Adjusting biaxial strain in the (010) plane to reach a specified volume per atom in NaMnPO4 (Pnma)

Which biaxial strain in the (010) plane gives NaMnPO4 (Pnma) a volume per atom of 12.547 Å³, to within 0.030 Å³? This is determined by calculations with CHGNet 0.3.0 in the chgnet package. The available settings are -3, -1.5, 0, +1.5 and +3 %, and runs at any other setting are not possible.

A first calculation at 0 % yields 12.363 Å³. Value too low. The correction follows from the fact that stretching a crystal usually gives it more volume, so +3 % is run next and gives 12.729 Å³. A straight line through the last two runs reaches the target at about +1.5 %. The nearest available setting is +1.5 %, which gives 12.539 Å³. This matches the target within tolerance. Three runs in total.